The task is to find the share of Mo replaced by Hf at which TiTa3Mo4 (Cmm2) has a density of states near the Fermi level of 0.923 states/eV per atom, to within 0.009 states/eV per atom. Each run uses PBEsol in VASP. Runs can only be done at 0, 6.25, 12.5 and 25 %. Nothing in between is available.

The search begins at 0 %, with a result of 0.873 states/eV per atom. Run 1 was at an end of the available range. The value was too low. The search continues on the one remaining side. Setting 12.5 % gives 0.952 states/eV per atom. A straight line through the last two runs reaches the target at about 7.9 %. The nearest available setting is 6.25 %, which gives 0.919 states/eV per atom. The target of 0.923 states/eV per atom is met within the tolerance, and the search finishes after three runs.

Below, the runs discussed above are listed in the sequence in which they were performed.

```
share replaced (%)  DOS within 0.4 eV of the Fermi level (states/eV per atom)
0                                                                       0.873
12.5                                                                    0.952
6.25                                                                    0.919
```